Which of 11 crystals of space group Cmmm has a formation energy of −1.826 eV/atom, within 0.090 eV/atom? We calculate the formation energy one candidate at a time with PBEsol in VASP 6.6.1.

For each candidate, the mean nearest-neighbour distance is known from earlier calculations and appears below.

```
candidate  mean nearest-neighbour distance (Å)
Si3SnO8                                 1.8094
LaGaInCo                                2.6282
ZnCd3F8                                 2.1151
TaCo2Mo                                 2.6238
CdAuGe8                                 2.5257
ZrPb2O                                  2.5997
SnSeO4                                  2.0462
ZrMnGa2                                 2.6742
CrPt5                                   2.6968
NbTlO4                                  2.0147
GaIn2                                   3.1067
```

For crystals of space group Cmmm, earlier results suggest a simple guide: a larger mean nearest-neighbour distance usually comes with a higher formation energy.

The first candidate is LaGaInCo, with a formation energy of −0.384 eV/atom. We need to come down, so we try a smaller mean nearest-neighbour distance: SnSeO4 at 2.0462 Å, which gives −1.090 eV/atom. With the result above the target, the next choice is Si3SnO8, which has a smaller mean nearest-neighbour distance of 1.8094 Å. Its result is −2.455 eV/atom. Linear estimate from the last two results: a mean nearest-neighbour distance of about 1.9185 Å. The nearest remaining candidate is NbTlO4, with 2.0147 Å, and it gives −1.881 eV/atom. This is close enough, so the search ends with this crystal after four runs.